To find which of 12 crystals that contain indium has a shear modulus of 30 GPa within 2 GPa, I calculated the shear modulus for one candidate at a time with SevenNet-0 in SevenNet 0.13.0.

For each candidate, the mean nearest-neighbour distance is known from earlier work. The table lists them.

```
candidate     structure  mean nearest-neighbour distance (Å)
Y2Sc6AlInN10         Pm                                 2.24
Li2ScInO4         I-4m2                                 2.15
Al3InC2O2          P3m1                                 1.95
Al3In3SbAs4P         Cm                                 2.50
In8Cu2AgAu         P422                                 2.88
La2ScInO6        P2_1/c                                 2.19
Al2Ga3InP6         P3m1                                 2.39
Ga5InSb3As3          Cm                                 2.56
AlIn5P6              Cm                                 2.51
AlIn2N3          P6_3mc                                 2.04
GaInSb2            Ima2                                 2.75
LiHf2InO6            R3                                 2.06
```

What helps in picking candidates is that, for crystals that contain indium, earlier results mostly pair a larger mean nearest-neighbour distance with a lower shear modulus. The calculation for Ga5InSb3As3, the first candidate, gives 18 GPa. We are below the target, so I chose Al2Ga3InP6, which has a smaller mean nearest-neighbour distance (2.39 Å). The calculation gives 29 GPa. So this crystal is the one, found after two runs.